The aim is to find, among 10 crystals of space group P6_3/mcm, one whose formation energy comes to -0.401 eV/atom, within 0.100 eV/atom. I ran LDA in VASP for one candidate at a time.

The table below gives the known mean atomic mass of every candidate.

```
candidate  mean atomic mass (u)
Ta3PbS6                      94
Ta3MnS6                      79
Hf5Si3                      122
Nb5Si3                       69
Hf3Ga3Mo2                   117
Zr5Si3                       68
Lu2Si3O9                     41
In2Si3O9                     33
Y2Si3O9                      29
Hf3Nb2Ga3                   116
```

In my earlier results for crystals of space group P6_3/mcm, those with a higher mean atomic mass mostly also have a higher formation energy. I used this to guide the choice, but only within crystals of space group P6_3/mcm.

1. I started with Hf3Nb2Ga3, whose formation energy came out as -0.505 eV/atom.
2. The result was below the target, so the next run was Hf3Ga3Mo2, with its higher mean atomic mass of 117 u. It gave -0.467 eV/atom.

This crystal is the one I was looking for, so the search ends here.